For SnO2 (rutile), we look for the biaxial strain in the (100) plane that gives a volume per atom of 12.243 Å³, accepting a deviation of 0.010 Å³. The runs are done with VASP at the TM level. In this protocol, the allowed settings are fixed to -1, 0, +1 and +2 %. Intermediate settings cannot be run.

The starting point is 0 %, with a result of 12.303 Å³. Known from physics: stretching a crystal usually gives it more volume. With the current value too high, the search moves to -1 % and obtains 12.239 Å³. That is close enough to the target, and no further run is needed. For reference, interpolation between the runs gives about -0.94 % for exactly 12.243 Å³.